A crystal with the chosen minimum direct gap among crystals that contain hafnium

Goal: a minimum direct gap of 1.586 eV, within 0.200 eV, among 13 crystals that contain hafnium. The minimum direct gap comes from r2SCAN+D3(BJ)-ATM calculations in the unnamed plane-wave code, one candidate at a time. Below, the candidates are listed with their mean nearest-neighbour distance, taken from earlier calculations.

\begin{tabular}{lrr}
\hline
candidate & structure & mean nearest-neighbour distance (Å) \\
\hline
MgHfSi2O7 & C2 & 1.70 \\
Hf2SiGeO8 & I-4m2 & 1.75 \\
Sr2CaHf3O9 & P4/mmm & 2.21 \\
HfSn3O8 & C222 & 2.05 \\
ZrHfS4 & P2/m & 2.55 \\
ZrHf2TiO8 & R3m & 2.13 \\
HfPtSe2S2 & P2/m & 2.48 \\
KLaHf2O6 & P4/mmm & 2.21 \\
Hf3Ge3N8 & Imm2 & 1.96 \\
HfTiO4 & I-4m2 & 1.98 \\
HfZn2SiO6 & R3 & 1.86 \\
Zr4HfO10 & Immm & 2.19 \\
ZrHfTi2O8 & Cm & 1.91 \\
\hline
\end{tabular}

The choice is guided by earlier results for crystals that contain hafnium. In these, crystals with a larger mean nearest-neighbour distance mostly have a smaller minimum direct gap.

The calculation for Sr2CaHf3O9, the first candidate, gives 4.572 eV. Above target. The next choice is ZrHfS4, with a larger mean nearest-neighbour distance of 2.55 Å, giving 1.434 eV. ZrHfS4 gives 1.434 eV and so meets the target of 1.586 eV. The search used two runs.